This search finds the biaxial strain in the (010) plane for which FeCo2NiB2 (Cm) reaches a density of states near the Fermi level of 1.090 states/eV per atom, with a tolerance of 0.006 states/eV per atom. Runs use PBEsol in VASP 6.6.1. Permitted settings for the runs are -2, -1, 0 and +1 %. Intermediate values are not available.

Run 1 is at 0 %: 1.059 states/eV per atom. Below target, direction unknown. Next run at -2 %: 0.972 states/eV per atom. The last two runs, joined by a straight line, meet the target at roughly +0.7 %. The next run is at +1 %: 1.092 states/eV per atom. The result lies within the tolerance, and no further runs are needed.